We search 13 crystals that contain oxygen for one whose minimum direct gap equals 3.598 eV within 0.100 eV. Each candidate requires a calculation with WC, carried out in GPAW. The geometries entering these calculations come from an earlier relaxation with HSE06.

For all candidates, the mean atomic mass is known in advance:

```
candidate   structure  mean atomic mass (u)
GaCuO2           R-3m                  41.3
Zr2HfTiO8        Cmm2                  44.7
ZnSnO3            R3c                  46.4
CaGe2O5          C2/c                  33.2
BiFeO3            R3c                  62.6
TiSiO4           P2_1                  23.3
TiZnO3         I4/mcm                  32.2
LuSiO            R-3m                  73.0
CdTiO3         I4/mcm                  41.7
BeO          P4_2/mnm                  12.5
CaPb2O5          C2/c                  66.8
Cs2Rb2Br2O     I4/mmm                  87.5
HfO2           P2_1/c                  70.2
```

Earlier results for crystals that contain oxygen show that those with a higher mean atomic mass mostly have a smaller minimum direct gap. This guides the choice of the next candidate.

For ZnSnO3, taken first, the result is 1.345 eV.

This is too low, so a crystal with a lower mean atomic mass is chosen next: TiSiO4, with a mean atomic mass of 23.3 u. It gives 3.544 eV.

This crystal is therefore the one that was sought, and the search ends here.